Calculations with PET-OMat-S in UPET were used to find the biaxial strain in the (001) plane that brings the strain normal to the plane of Ti2N (I4_1/amd) to -1.783 % within 0.200 %. Calculations are available only at -3, -1.5, +1.5 and +3 %.

The initial calculation at -1.5 % yields 0.864 %. The result is too high. The side of the next step is fixed by the fact that a crystal that is stretched in a plane usually gets thinner across it, and the run at +1.5 % gave -0.830 %. The last two results, connected by a straight line, meet the target at about +3.2 %. At +3 %, the closest available setting, the result is -1.728 %. This meets the target within the tolerance, so the search terminates.

The complete set of runs, in the order performed, is given in the following table.

```
strain (%)  normal strain (%)
-1.5                    0.864
1.5                    -0.830
3                      -1.728
```